The task is to find the biaxial strain in the (0001) plane at which the density of states near the Fermi level of MoP (WC type) reaches 0.469 states/eV per atom, within 0.005 states/eV per atom. We answer this with PBE calculations in Elk 10.4.9. The settings we are able to run are -2, -1, 0, +1 and +2 %, and no others.

The first run, at 0 %, gives 0.408 states/eV per atom. Since the value is too low and one run gives no direction, we try +1 % next, which gives 0.435 states/eV per atom. Fitting a straight line to the last two points gives about +2.3 %. The closest setting we can use is +2 %, with a result of 0.468 states/eV per atom. This is within the tolerance of the target, so the search stops here.